Screening of crystals that contain phosphorus for a target volume per atom

The task is to find, among 13 crystals that contain phosphorus, one whose volume per atom equals 24.9 Å³ within 0.6 Å³. Each candidate is calculated in turn with UPET 0.3.1 at the PET-OMat-S level. The mean atomic mass of each candidate is already known and is listed below.

| candidate | mean atomic mass (u) |
|---|---|
| In2SbP (R-3m) | 95.59 |
| Ga4SbAsP2 (Amm2) | 67.19 |
| BeInP (P4/nmm) | 51.60 |
| AlGa7P8 (P3m1) | 47.68 |
| Al5As2P3 (Cm) | 37.77 |
| In2AsP (Pmc2_1) | 83.88 |
| CaZn2P2 (P-3m1) | 46.56 |
| BeGeAsP (Pm) | 46.88 |
| B3P2N (P3m1) | 18.06 |
| NiPdP (P-62m) | 65.36 |
| Eu3BiP (P-6m2) | 139.17 |
| Al3Ga2As3P2 (Imm2) | 50.71 |
| Li5HfP3 (C2/c) | 34.01 |

Among crystals that contain phosphorus, those with a higher mean atomic mass have mostly been found to have a larger volume per atom as well. The choice is guided accordingly. Starting with NiPdP, the result is 12.7 Å³. Since the result is too low, a higher mean atomic mass is required. The candidate Eu3BiP (139.17 u) gives 40.0 Å³. By a straight line through the last two points, the target lies near a mean atomic mass of 98.34 u. In2SbP, with 95.59 u, comes closest and gives 25.1 Å³. The crystal looked for is thus identified, its result matching the target of 24.9 Å³.